This entry searches 11 crystals with the zinc-blende structure for one with a band gap of 0.550 eV, allowing 0.050 eV. I calculate candidates in turn with PBE, using Elk 10.4.9. All structures had first been relaxed using r2SCAN. The candidates and their known mean atomic masses are:

```
candidate  mean atomic mass (u)
CdSe                       95.7
InSb                      118.3
SiGe                       50.4
BP                         20.9
HgSe                      139.8
HgS                       116.3
AlSb                       74.4
ZnSe                       72.2
AlP                        29.0
TiC                        29.9
HgTe                      164.1
```

For crystals with the zinc-blende structure, those whose mean atomic mass is higher have mostly had a band gap that is smaller, according to earlier results. That guides which candidate comes next. The first candidate is InSb, and its band gap comes out as 0.000 eV. Too low, so I pick AlSb, whose mean atomic mass is lower at 74.4 u. Its result is 1.240 eV. A straight line through the last two results puts the target at a mean atomic mass of about 98.8 u. Of those left, CdSe comes nearest (95.7 u). It gives 0.560 eV. That matches the target of 0.550 eV, and the search stops after three runs.